I searched for the pressure that gives Hg4Sn2TeS5 (P3m1) a lattice parameter c of 19.7541 Å, accepting a deviation of 0.0100 Å. All runs used PBE with VASP. No settings other than 0, 0.5, 1 and 2 GPa can be used for the runs.

At 2 GPa, the calculation gives 19.5193 Å. Because pressure usually shortens the lattice parameters, and the current value is too low, the appropriate next step is 1 GPa. The run there gives 19.6333 Å. Drawing a straight line through the two most recent points puts the target near −0.06 GPa, so the next run is at 0 GPa, the closest setting available, and it yields 19.7567 Å. This lies within the tolerance, so the search ends here.